This section follows a search through 14 crystals that contain phosphorus for a density of 5.34 g/cm³, with a tolerance of 0.20 g/cm³, where each candidate was calculated in turn with rev-vdW-DF2 in VASP.

For every candidate, the table below gives the mean atomic mass, which was known beforehand.

| candidate | structure | mean atomic mass (u) |
|---|---|---|
| CdPbPCl | P3m1 | 97 |
| Al2PI | P-6m2 | 53 |
| PF5 | P6_3/mmc | 21 |
| MnZnPBr | R3m | 58 |
| AlIn2B3P6 | P-6 | 40 |
| B4P3N | Imm2 | 19 |
| Co2PF | R3m | 42 |
| MnBi2P2I2 | R-3m | 113 |
| InBPN | P-6m2 | 43 |
| TaP | WC type | 106 |
| GaB3PN3 | Pmm2 | 22 |
| MnPO3 | P4mm | 27 |
| Ga3Sb3As4P2 | Cm | 78 |
| LiCu2P2 | I4/mmm | 39 |

Since earlier results for crystals that contain phosphorus mostly pair a higher mean atomic mass with a higher density, candidates were chosen with this in mind. The first calculation, for AlIn2B3P6, gives a density of 3.18 g/cm³. Being too low, the result leads to MnZnPBr, a candidate with a higher mean atomic mass of 58 u. Its calculation gives 4.69 g/cm³. Since the result lies below the target, the next candidate has a higher mean atomic mass. It is CdPbPCl, at 97 u, and it gives 6.32 g/cm³. A straight line through the last two results puts the target at a mean atomic mass of about 74 u. Of the candidates left, Ga3Sb3As4P2 comes nearest, at 78 u, and it gives 5.33 g/cm³. This is the crystal the search was looking for, so no further candidates were examined.